Target: a transverse strain of -0.445 % for Nb2PtIrMo4 (Pm), to within 0.040 %. Variable: strain along [010] under uniaxial stress. Calculations: PET-OMAD-S, UPET. Calculations are available only at -1.6, -0.8, +0.8 and +1.6 %.

The search begins at -0.8 % with a result of 0.227 %. It is known that a crystal that is stretched in one direction usually shrinks across it. As the value so far is too high, the search continued with +1.6 %. The result was -0.423 %. This is within the tolerance of the target, and the search ends.